## Adjustment of pressure to reach a target lattice parameter a in FeNi (P4/mmm)

For FeNi (P4/mmm), the pressure is sought at which the lattice parameter a equals 2.488 Å within a tolerance of 0.004 Å. The lattice parameter a is calculated with PW91 using SIESTA 5.4.2. Calculations are available only at 0, 5, 10 and 20 GPa.

The search begins at 20 GPa, where the result is 2.439 Å. Because pressure usually shortens the lattice parameters, a value that is too low points to 10 GPa as the next setting. This run gives 2.474 Å. On a linear estimate from the last two points, the target would be met at about 6.0 GPa. A run at 5 GPa, the nearest setting available, gives 2.488 Å. This is within the tolerance of the target, and the search ends here.